## Finding a crystal with a given band gap among crystals that contain gallium

Which of 12 crystals that contain gallium has a band gap of 2.14 eV, within 0.10 eV? I calculate the band gap with HSE06@PBE in GPAW, one candidate at a time. For the structures, I used the result of a relaxation with PBEsol done before these runs.

Below, each candidate is listed with its mean atomic mass, which I already have.

```
candidate           mean atomic mass (u)
Al2Ga5InN8 (I-4m2)                  39.3
LiGaC (P6_3/mmc)                    29.6
Al3GaO6 (Pm)                        24.7
Al3Ga5N8 (P1)                       33.9
BaGaGeH (P3m1)                      70.2
AlGa5As6 (Pm)                       68.8
Ga3AlN4 (Cc)                        36.5
GaBTeO2 (Cc)                        48.0
Sr2GaSbO6 (P4/mbm)                  46.3
LiGaS2 (Pca2_1)                     35.2
Ga3InAs4 (P-43m)                    78.0
GaCd2AgS4 (Pmn2_1)                  66.3
```

For crystals that contain gallium, earlier results link a higher mean atomic mass to a lower value of band gap in most cases. I pick candidates with this in mind. For AlGa5As6, the first candidate, the band gap comes out as 1.42 eV. That is too low, so I take a crystal with a lower mean atomic mass next: GaCd2AgS4, whose mean atomic mass is 66.3 u. It gives 2.18 eV. This crystal meets the target, and I end the search.